We look for the pressure at which the Young's modulus of In2Au (antifluorite) reaches 66.9 GPa, within 0.4 GPa, and answer this with PBEsol calculations in Quantum ESPRESSO 7.5. We restrict the search to 0, 1, 2, 3 and 4 GPa, since the setup allows runs at these settings only.

We begin with a run at 4 GPa, which gives 69.0 GPa. At the outermost setting the first run gives a value that is too high. The remaining candidates all lie on one side, and the next run, with 3 GPa, gives 67.1 GPa. The value is close enough to 66.9 GPa, so no further runs follow.